Selecting from crystals of four elements by onset of strong absorption

The question was which of 11 crystals of four elements had an onset of strong absorption of 2.02 eV, within 0.10 eV. The onset of strong absorption was calculated for one candidate at a time with HSE06 in VASP. Before the search, the minimum direct gap of every candidate was available from earlier work, and these values were tabulated as follows.

| candidate | minimum direct gap (eV) |
|---|---|
| ScAg2AsS4 (P2/m) | 1.475 |
| Ba2HfTiO6 (Fm-3m) | 3.997 |
| AlGaTeS2 (Pmm2) | 3.321 |
| Mg5HgSe2S4 (P3m1) | 2.237 |
| MgSn2SeS2 (I4/mmm) | 1.118 |
| MgPb2SeS2 (I4/mmm) | 1.787 |
| Mg4ZnSnO6 (P-3m1) | 1.458 |
| Sr2ZrSnO6 (P4/mmm) | 4.816 |
| CdCu2SiTe4 (I-42m) | 1.313 |
| Mg4ZnHgAs4 (P3m1) | 0.823 |
| ScInAg2S4 (P2/m) | 2.563 |

Previous results for crystals of four elements indicated that the minimum direct gap and the onset of strong absorption mostly rose together, with a larger minimum direct gap usually meaning a higher onset of strong absorption. This informed the selection.

The calculation for Mg4ZnSnO6, the first candidate, gave 1.44 eV. Since the result was too low, the next candidate was chosen with a larger minimum direct gap. This was MgPb2SeS2 (1.787 eV), which gave 2.32 eV. The last two results, joined by a straight line, pointed to a minimum direct gap of about 1.675 eV. The nearest remaining candidate, ScAg2AsS4 with 1.475 eV, gave 2.04 eV. This was the crystal that had been sought, and the search ended there.